The transverse strain of ZnSiO3 (Cm) as a function of strain along [001] under uniaxial stress

For ZnSiO3 (Cm), we need the strain along [001] under uniaxial stress at which its transverse strain comes to −0.52 % within 0.10 %. We find it with PBEsol runs in the unnamed plane-wave code. Runs can only be done at -2, -1, +1 and +2 %.

A first run at −1 % returns 0.55 %. It is known that a crystal that is stretched in one direction usually shrinks across it. As the current value is too high, the search moves to +2 % and obtains −0.83 %.

The linear estimate from the last two runs is about +1.3 %. At +1 %, the nearest setting available, the result is −0.45 %. That is close enough to the target of −0.52 %, and the search stops here.